**The minimum direct gap of crystals that contain aluminium: finding a suitable crystal**

The problem is to find which of 10 crystals that contain aluminium has a minimum direct gap of 3.0 eV, within 0.1 eV. The minimum direct gap is calculated with PBE in VASP, for one candidate at a time.

For each candidate, the volume per atom has already been calculated. The table gives these values.

```
candidate          volume per atom (Å³)
Al4GaAs5 (I-4)                     23.6
Y3Al2BN6 (P3m1)                    13.8
AlIn5P6 (P-4m2)                    25.4
Al2InSbAs2 (Imm2)                  27.5
Al3Ga3AsP5 (Pmm2)                  21.3
AlBiO3 (R3m)                       11.5
Al4In4SbAs7 (Pm)                   27.2
Y3AlN4 (R-3m)                      13.2
AlGaBAs3 (C222_1)                  19.9
LaAlO3 (Cm)                        14.6
```

Among crystals that contain aluminium, a larger volume per atom has mostly gone together with a smaller minimum direct gap in earlier results. We use this tendency to choose among the candidates.

1. The search starts at AlGaBAs3, whose calculated minimum direct gap is 1.1 eV.
2. As the result is too low, we proceed to AlBiO3, whose volume per atom of 11.5 Å³ is smaller. The calculation gives 3.0 eV.

This meets the requirement, and the search is complete after two runs.